### The band gap of crystals of space group R3 and the choice of a candidate

Which of 10 crystals of space group R3 has a band gap of 3.251 eV, within 0.100 eV? The band gap is calculated with WC in FLEUR, one candidate at a time. Before these calculations, the structures were relaxed with r2SCAN, which is not the method used here. Each candidate's mean atomic mass is known beforehand and given in the table.

```
candidate,mean atomic mass (u)
MgHfZnSnO6,48.29
Nb3AlPtW3,131.54
Mg2TiSnO6,31.12
HfZn2SnO6,52.40
Be4CdAu3,92.42
AlGa5N6,38.30
Hf2InCuO6,63.13
Ca2TiSnO6,34.27
MgBe4Au3,81.41
TiZn2SnO6,39.33
```

Earlier results for crystals of space group R3 show that those with a higher mean atomic mass mostly have a smaller band gap. This guides the choice of candidates.

1. First, TiZn2SnO6 is calculated, giving 2.612 eV.
2. As the value is below the target, Mg2TiSnO6 is tried next, having a lower mean atomic mass (31.12 u). It yields 3.193 eV.

With the target at 3.251 eV, this result is close enough, and the search concludes with this crystal.